The search ran over 11 crystals that contain molybdenum, looking for a formation energy of -1.990 eV/atom within 0.020 eV/atom. Candidates were calculated one after another with r2SCAN in the unnamed plane-wave code. This was the mean atomic mass we already knew for each candidate:

```
candidate,structure,mean atomic mass (u)
Nb4WMo5,P4/mmm,103.5
VMoC2,R-3m,42.7
Ti2Mo5,C2/m,82.2
TaMoN2,R-3m,76.2
ZrNbMoC2,R3m,60.8
ZnMoO4,P2/c,37.6
MoB2,I4_1/amd,39.2
Zr2TaMoSi4,Pmm2,71.5
TiIr2Mo5,P-4m2,114.0
TiMo,P2_1/m,71.9
Mo5Ge3,P6_3/mcm,87.2
```

Among crystals that contain molybdenum, earlier results showed a higher mean atomic mass mostly going with a higher formation energy, and that guided which candidate we picked.

Our first calculation was for TaMoN2 and gave a formation energy of -0.554 eV/atom.

It was too high, so we went for a crystal with a lower mean atomic mass. That was ZnMoO4, at 37.6 u, and it came out at -1.983 eV/atom.

So this was the crystal we had been looking for.